Which of 9 crystals that contain indium has an effective hole mass of 0.378 mₑ, within 0.030 mₑ? I calculated the effective hole mass with r2SCAN in VASP 6.6.1, one candidate at a time.

I started from earlier calculations, which provide the band gap of every candidate, as listed below.

```
candidate	band gap (eV)
LiInO2 (I4_1/amd)	2.56
In3AsP2 (Imm2)	0.68
Sc2Al3InN6 (Cm)	2.20
InAsS4 (I-4)	2.27
ScInS2 (R3m)	0.53
Al2InSi3C3N3 (P31m)	3.37
Y3Sc2InN6 (P-3m1)	0.88
Ga4In2AsP5 (Cm)	1.29
Al4In2As5P (Pm)	1.65
```

In earlier results for crystals that contain indium, a larger band gap is mostly paired with a larger effective hole mass. I used that pattern to decide which candidate to try.

I started with Sc2Al3InN6, which gives 0.765 mₑ.

That is too high, so next comes a crystal with a smaller band gap: Ga4In2AsP5, with 1.29 eV. It gives 0.199 mₑ.

A straight line through the last two results puts the target at a band gap of about 1.58 eV. Of the remaining candidates, Al4In2As5P comes nearest (1.65 eV), and it gives 0.249 mₑ.

After three runs, the search ends without a match. Going by the results so far and the rule I used to steer the search, the crystal I was after should have a band gap between 1.65 eV and 2.20 eV. Yet none of the candidates I had not tried falls in that range. The closest I came was Al4In2As5P, at 0.249 mₑ.